The task is to find the biaxial strain in the (100) plane at which GdCuSb2 (P4/nmm) has a volume per atom of 23.22 Å³, to within 0.02 Å³. I use PBE in VASP for the runs. The workflow only runs at a fixed set of settings, so I can choose among -1.5, -1, -0.5 and 0 % and no other values.

My first run is at 0 % and gives 23.35 Å³. So far the result has been too high. Stretching a crystal usually gives it more volume, which is why I chose -0.5 % for the next run. The result was 23.22 Å³. The value is within the tolerance, which completes the search in two runs.